Using PBEsol in VASP, we search for the strain along [010] under uniaxial stress at which the density of Ba2HfTiO6 (Pmm2) equals 7.268 g/cm³, give or take 0.004 g/cm³. Since calculations could be done at 0, +0.75, +1.5 and +2.25 % only, the question must be answered among these values.

The search opens with a run at +1.5 %, which gives 7.216 g/cm³.

The value so far is too low. Since stretching a crystal usually lowers its density, the next setting to try is 0 %, which gives 7.270 g/cm³.

The result is therefore acceptable and no further runs are needed.

If we interpolate between the runs, we find that precisely 7.268 g/cm³ corresponds to about +0.056 %.